Which of the crystals that contain hafnium has the wanted bulk modulus

Among 15 crystals that contain hafnium, which one has a bulk modulus of 89.55 GPa to within 8.00 GPa? We calculate the bulk modulus with PET-OMAD-S in UPET, taking one candidate at a time. As a starting point, earlier calculations supply the mean nearest-neighbour distance of each candidate, summarised below.

| candidate | structure | mean nearest-neighbour distance (Å) |
|---|---|---|
| HfPdSn | half-Heusler | 2.7198 |
| Hf2Nb3N5 | R-3m | 2.2034 |
| HfTaC2 | P4/nmm | 2.2277 |
| Hf4C3O | Cmmm | 2.2665 |
| HfNbWC3 | P3m1 | 2.2141 |
| HfPt2 | I4/mmm | 2.7671 |
| Hf2TaC3 | P-3m1 | 2.2597 |
| ZrHfPb4 | P-1 | 3.0654 |
| Hf2NbWGe8 | Pmmm | 2.7454 |
| Hf3WO8 | P-4m2 | 2.0652 |
| Hf3NbN4 | C2/m | 2.2109 |
| HfB | rock salt | 2.3969 |
| Hf3Ti | Cu3Au type | 3.0641 |
| Zr3Hf2VN6 | P3m1 | 2.2106 |
| HfNbB4 | Pmmm | 2.0092 |

To guide the choice, we rely on earlier results for crystals that contain hafnium: in these, a larger mean nearest-neighbour distance is mostly found together with a lower bulk modulus. The search opens with HfB, which gives 177.76 GPa. To bring the value down, the next candidate is HfPt2, with a larger mean nearest-neighbour distance, namely 2.7671 Å. Its result is 202.83 GPa. Contrary to the rule of thumb, HfPt2 takes us further from the target. The mean nearest-neighbour distance evidently does not decide the matter alone, and we continue. We are above the target, so a crystal with a larger mean nearest-neighbour distance comes next. For ZrHfPb4, with 3.0654 Å, the value is 73.27 GPa. If the value changed linearly with the mean nearest-neighbour distance, the target would lie at about 3.0279 Å. Of the candidates still open, Hf3Ti (3.0641 Å) is the closest, and it gives 92.25 GPa. This is close enough to the target of 89.55 GPa, so this is the crystal we set out to find.